### Target density among crystals of three elements

This search goes through 15 crystals of three elements to find a density of 5.698 g/cm³ within 0.400 g/cm³. The calculations use PBEsol in VASP 6.6.1, one candidate at a time.

The table gives the known mean atomic mass for every candidate.

| candidate | mean atomic mass (u) |
|---|---|
| LaYO3 (P-3m1) | 55.2 |
| Ga3AlAs4 (P-43m) | 67.0 |
| Y2CoAg (P4/mmm) | 86.2 |
| TaCo4W (F-43m) | 100.1 |
| ScTiN2 (P3m1) | 30.2 |
| EuLuCl6 (P-6) | 67.5 |
| ZrSn3O8 (Cm) | 47.9 |
| GaTlTe2 (R-3m) | 132.3 |
| FeCo2Ni (P2/m) | 58.1 |
| CaHfCu10 (P6/mmm) | 71.2 |
| GaInP2 (P4/mmm) | 61.6 |
| MgTi4O8 (R-3m) | 26.4 |
| AlFe2Co3 (P-3m1) | 52.6 |
| CdHg2Te3 (Cm) | 149.4 |
| AgAuPd2 (Heusler) | 129.4 |

Earlier results for crystals of three elements show that those with a higher mean atomic mass mostly have a higher density. This guides the choice among the candidates.

The search starts with AlFe2Co3, which gives 7.875 g/cm³. Since the value is too high, MgTi4O8 is taken next for its lower mean atomic mass of 26.4 u. The result is 3.961 g/cm³. A linear estimate gives a mean atomic mass of about 38.0 u. Among the remaining candidates, ScTiN2 comes closest at 30.2 u. It gives 4.948 g/cm³. The result is below the target. A higher mean atomic mass is chosen next: ZrSn3O8, with 47.9 u, which gives 5.551 g/cm³. The result agrees with the target of 5.698 g/cm³ within the tolerance. This crystal is the one looked for.